Setting the in-plane stress of Mg2GeSnO6 (Cm) by adjustment of the biaxial strain in the (100) plane

To find the biaxial strain in the (100) plane that brings the in-plane stress of Mg2GeSnO6 (Cm) to -1.7 GPa within 0.3 GPa, a series of MACE-MPA-0 calculations was run in MACE 0.3.16. Calculations are, however, available only at -1.6, -0.8, +0.8 and +1.6 %, so the answer must be drawn from these settings alone.

The calculation at -1.6 % returns -3.0 GPa.

+0.8 % is the setting taken next. The reasoning is straightforward: the value is at present too low, and more stretching needs more tensile stress. At +0.8 % the calculation gives 1.4 GPa.

On a linear estimate, the target should be met at approximately -0.89 %. The closest setting on offer is -0.8 %, and there the result is -1.5 GPa.

With the target met to within the tolerance, nothing further is required.

The calculations just described are summarised, run by run and in the order performed, in the following table.

```
strain (%)  in-plane stress (GPa)
-1.6                         -3.0
0.8                           1.4
-0.8                         -1.5
```